Screening crystals that contain calcium for a target mean nearest-neighbour distance

One candidate at a time, revPBE+D3(BJ) calculations in CP2K give the mean nearest-neighbour distance of 9 crystals that contain calcium, until one reaches 3.2175 Å within 0.0600 Å. The table lists the known mean atomic mass of every candidate.

\begin{tabular}{lrr}
\hline
candidate & structure & mean atomic mass (u) \\
\hline
CaBi2 & Cmcm & 153 \\
SrCa & P4/mmm & 64 \\
CaSi2Ge2 & P-3m1 & 48 \\
SrCa & Pmmm & 64 \\
SrCaTe2 & P4/mmm & 96 \\
Ca5CdO6 & P2/m & 34 \\
CaO & rock salt & 28 \\
Ca4BiSbO & I4mm & 72 \\
BaCa2PbO & P4/mmm & 88 \\
\hline
\end{tabular}

The choice is guided by earlier results for crystals that contain calcium: where the mean atomic mass is higher, the mean nearest-neighbour distance is mostly larger as well.

BaCa2PbO comes first and gives 2.7381 Å. Since the value falls short of the target, SrCaTe2 follows, with a higher mean atomic mass (96 u) and a result of 3.2133 Å. This crystal satisfies the target within tolerance and is the one sought.